At which share of Hf replaced by Ti does the density of HfO2 (P4_2/nmc) reach 10.5 g/cm³, within 0.3 g/cm³? I answer this with PET-OMat-S+D3(BJ) calculations in UPET. Runs are available at 0, 25, 50, 75 and 100 % and at no other setting.

The first calculation is at 75 %. It gives 6.1 g/cm³. This is too low, and one run does not tell me which way to go. So I make a second run at 50 %, which gives 7.6 g/cm³.

The linear estimate from the last two runs is about 2 %. I use 0 %, the nearest available setting, which gives 10.6 g/cm³. With 10.6 g/cm³ at 0 %, I have reached 10.5 g/cm³ within the tolerance, after three runs.